**Search among crystals that contain aluminium for a specified value of the elastic constant C11**

An elastic constant C11 of 198.43 GPa, within 6.00 GPa, is sought among 8 crystals that contain aluminium. For this purpose, the candidates are calculated individually with SevenNet at the SevenNet-0 level.

Values of formation energy from earlier calculations are given below for all candidates.

```
candidate	structure	formation energy (eV/atom)
AlGaIn2Sb4	P3m1	-0.1276
Al4SbPN2	P3m1	-0.5743
ScAlO3	R32	-3.2530
AlInBiSb	R3m	-0.0311
Al2Ni	antifluorite	-0.5230
LaAl2Pb2	P-3m1	-0.1533
AlInSbN	R3m	-0.0185
Al2CuPt	P4/mmm	-0.6219
```

Earlier results for crystals that contain aluminium show that those with a higher formation energy mostly have a lower elastic constant C11. This was used to guide the choice of candidates. For LaAl2Pb2, the first candidate, the elastic constant C11 is calculated to be 63.22 GPa. As the value falls short of the target, a candidate with a lower formation energy is chosen, namely Al2CuPt (-0.6219 eV/atom), which yields 196.05 GPa. This is within the tolerance of the target, 198.43 GPa, and this crystal is therefore identified as the one sought. The search ended after two runs.